Finding the pressure that gives CoNi (P4/mmm) a target maximum zone-centre phonon frequency without LO shift

The aim is to find the pressure at which CoNi (P4/mmm) has a maximum zone-centre phonon frequency without LO shift of 335 cm⁻¹ to within 2 cm⁻¹, using MEAM in LAMMPS. The settings open to us are limited to 0, 5, 10 and 15 GPa.

A first calculation at 0 GPa yields 308 cm⁻¹. Starting from an extreme setting gave a value below the target. That leaves only the settings on one side, and 10 GPa comes next, at 335 cm⁻¹. This is close enough to 335 cm⁻¹, and the search ends after two runs.